**Search among crystals of two elements for a set bulk modulus**

Using VASP 6.6.1 with r2SCAN, candidates among 12 crystals of two elements are calculated one by one until one has a bulk modulus of 103 GPa, within 5 GPa.

The table below gives the volume per atom of the candidates as found in earlier calculations.

| candidate | structure | volume per atom (Å³) |
|---|---|---|
| Al2Ru | antifluorite | 16.430 |
| BeTe | rock salt | 19.349 |
| ScTi | Pmma | 20.682 |
| BeSe | NiAs type | 14.832 |
| FeP2 | Pnnm | 12.551 |
| Mg2Cu | antifluorite | 20.150 |
| InCu3 | Cu3Au type | 13.863 |
| MgPd | CsCl type | 15.697 |
| AlN | NiAs type | 8.388 |
| MnAu | CsCl type | 16.536 |
| TaCd3 | Cu3Au type | 19.377 |
| Si7Ge | Pm | 20.390 |

Earlier results for crystals of two elements show that those with a larger volume per atom mostly have a lower bulk modulus. This guides the choice.

Run 1 is InCu3. Result: 130 GPa.

To bring the value down, MgPd is chosen (volume per atom 15.697 Å³, larger). Result: 104 GPa.

Match found. The search ends with this crystal.